## Finding a crystal with a chosen maximum atomic spin moment among crystals of two elements

Which of 8 crystals of two elements had a maximum atomic spin moment of 3.707 μB, within 0.200 μB? To find out, we calculated the maximum atomic spin moment of one candidate at a time, using PBE+SOC in Elk 10.4.9. As a first step, done beforehand, the crystal structures had been relaxed with PBEsol. The density of states near the Fermi level of each candidate was already known from earlier calculations. We listed these values in the table below.

| candidate | structure | DOS within 0.2 eV of the Fermi level (states/eV per atom) |
|---|---|---|
| TiSi2 | fluorite | 1.117 |
| MnS | rock salt | 0.614 |
| CoCu | WC type | 1.011 |
| MnNi | CsCl type | 0.739 |
| MnAu | CsCl type | 0.612 |
| CuRh | WC type | 1.454 |
| MnAl | CsCl type | 1.002 |
| MnZn | CsCl type | 0.488 |

We used a trend seen in earlier results for crystals of two elements: those with a higher density of states near the Fermi level mostly had a smaller maximum atomic spin moment. This guided which candidate we picked. The search started with MnNi. The calculation gave 3.394 μB. Too low. We moved to a crystal with a lower density of states near the Fermi level and chose MnS, at 0.614 states/eV per atom. Its result was 3.899 μB. Since this matched the target of 3.707 μB closely enough, we had found the crystal we wanted.